Adjusting the strain along [0001] under uniaxial stress until TiCo6SiGe5 (P6mm) has the wanted density

For TiCo6SiGe5 (P6mm), I look for the strain along [0001] under uniaxial stress at which the density comes to 7.912 g/cm³, within 0.005 g/cm³, using SevenNet-l3i5 in SevenNet. The available runs cover -1.5, -0.75, 0, +0.75 and +1.5 %, with nothing in between.

The first run, at +0.75 %, gives 7.889 g/cm³. At this point the result is too low, and stretching a crystal usually lowers its density. That points to -0.75 %, and the run there gives 7.934 g/cm³. From the last two runs, a linear estimate gives about -0.02 %. The nearest available setting is 0 %, and there I get 7.912 g/cm³. It falls within the tolerance, which ends the search after three runs.